This search looks among 11 crystals of two elements for one whose band gap is 1.86 eV within 0.20 eV, calculating candidates one by one with DD-r2SCANH in the unnamed plane-wave code. All structures had previously been relaxed with r2SCAN, a different method from the one used for the properties. For each candidate, the mean atomic mass is already available, as shown in the following table.

| candidate | mean atomic mass (u) |
|---|---|
| MgO (CsCl type) | 20.15 |
| BAs (wurtzite) | 42.87 |
| ZrO2 (fluorite) | 41.07 |
| ZrO2 (Pca2_1) | 41.07 |
| Nb2O5 (C2/m) | 37.97 |
| Hf3N4 (I-43d) | 84.50 |
| MgO (R-3m) | 20.15 |
| GeSe2 (I-42d) | 76.86 |
| HfSe2 (I-42d) | 112.14 |
| Sc2S3 (C2/m) | 37.22 |
| ZnO2 (Pa-3) | 32.46 |

The choice of candidates was guided by earlier results for crystals of two elements, in which a higher mean atomic mass mostly came with a smaller band gap.

Starting with GeSe2, the calculated band gap is 2.86 eV.

This is too high, so a crystal with a higher mean atomic mass comes next: Hf3N4, whose mean atomic mass is 84.50 u. It gives 1.96 eV.

This crystal therefore meets the target of 1.86 eV, which completes the search after two runs.